The aim was to find, among 12 crystals that contain germanium, one whose effective electron mass is 0.472 mₑ to within 0.030 mₑ, calculating candidates one after another with PBE in CP2K 2026.2. Earlier calculations give the band gap of each candidate, listed below.

<table>
<tr><th>candidate</th><th>structure</th><th>band gap (eV)</th></tr>
<tr><td>HfSiGeS6</td><td>P2</td><td>1.30</td></tr>
<tr><td>SiGeN2O</td><td>Cm</td><td>3.32</td></tr>
<tr><td>Ge3SnF8</td><td>C2</td><td>3.80</td></tr>
<tr><td>MgGeC2N4</td><td>C2/m</td><td>1.04</td></tr>
<tr><td>SiGe2Pb3C6</td><td>P31m</td><td>0.71</td></tr>
<tr><td>SiGeSn2O8</td><td>Pm</td><td>1.07</td></tr>
<tr><td>Y2SiGeO7</td><td>Cm</td><td>4.37</td></tr>
<tr><td>Hf2SiGeO8</td><td>C2/m</td><td>1.45</td></tr>
<tr><td>GeSn2N4</td><td>I-42d</td><td>0.43</td></tr>
<tr><td>HfSi2Ge2SnN8</td><td>Pm</td><td>1.76</td></tr>
<tr><td>SiGe3Pb4C8</td><td>I-4m2</td><td>1.07</td></tr>
<tr><td>Mg4SiGeO8</td><td>C2/m</td><td>2.99</td></tr>
</table>

The choice is guided by earlier results for crystals that contain germanium, in which a larger band gap mostly came with a larger effective electron mass.

The search began with SiGe2Pb3C6, with a result of 0.123 mₑ.

Since the result is too low, we chose HfSi2Ge2SnN8, whose band gap is larger at 1.76 eV, and obtained 0.308 mₑ.

A linear estimate from the last two results points to a band gap of about 2.69 eV. Among those left, Mg4SiGeO8 (2.99 eV) is closest, with a result of 0.338 mₑ.

The result is under the target, so the next choice was Ge3SnF8, with its larger band gap of 3.80 eV. It gives 0.952 mₑ.

The last two results, taken on a straight line, call for a band gap near 3.17 eV, and the best match remaining, SiGeN2O with 3.32 eV, gives 0.460 mₑ.

That is close enough to the target, 0.472 mₑ, and the search ends with this crystal after five runs.